This search looks for the strain along [001] under uniaxial stress that gives AlInSbP (Pmm2) a volume per atom of 26.81 Å³, allowing 0.01 Å³. All runs are done in VASP with PBEsol. Only the settings -3, -2, -1 and 0 % are accessible to the calculations.

The first run, at -3 %, gives 26.73 Å³. With the result too low, the search turns to the side indicated by physics: stretching a crystal usually gives it more volume. Accordingly, -2 % is run next and returns 26.81 Å³. Result 26.81 Å³ at -2 % satisfies the target. The search ends after two runs.